**On the biaxial strain in the (001) plane required for a given volume per atom of CuAuBi2S4 (Pm)**

The question considered here is which biaxial strain in the (001) plane gives CuAuBi2S4 (Pm) a volume per atom of 23.47 Å³, to within 0.03 Å³. It is answered with MACE-MPA-0 calculations carried out in MACE. The set of settings at which calculations were possible is limited to -1.5, -0.75, 0, +0.75 and +1.5 %.

The search begins at +1.5 %, where the value obtained is 23.71 Å³. Given that the present result is too high, and given that stretching a crystal usually gives it more volume, the appropriate next setting is 0 %. It gives 23.45 Å³. The target is thus reached within the tolerance, and the search ends here. An interpolation between the runs places the exact value of 23.47 Å³ at approximately +0.115 %.